# Ga6PN5 (Cm): the share of Ga replaced by Al for a given lattice parameter c

At which share of Ga replaced by Al does the lattice parameter c of Ga6PN5 (Cm) reach 5.6238 Å, within 0.0070 Å? Calculations with PBEsol in VASP 6.6.1 answer this. Results can be obtained at 0, 33.3, 50, 83.3 and 100 % only.

At 0 %, the first calculation gives 5.6853 Å. The first run used an end setting. Its result is too high. So the remaining candidates all lie on one side. The run at 33.3 % comes next. It yields 5.6578 Å. By a straight line through the last two results, the target lies at about 74 %. The nearest setting available is 83.3 %. There the result is 5.5799 Å. Joined by a straight line, the last two runs reach the target at about 55 %. So the next run is at 50 %, the nearest setting available. It gives 5.6275 Å. This meets the target of 5.6238 Å. The search took four runs.

All runs are listed below in the order they were made.

| share replaced (%) | c (Å) |
|---|---|
| 0 | 5.6853 |
| 33.3 | 5.6578 |
| 83.3 | 5.5799 |
| 50 | 5.6275 |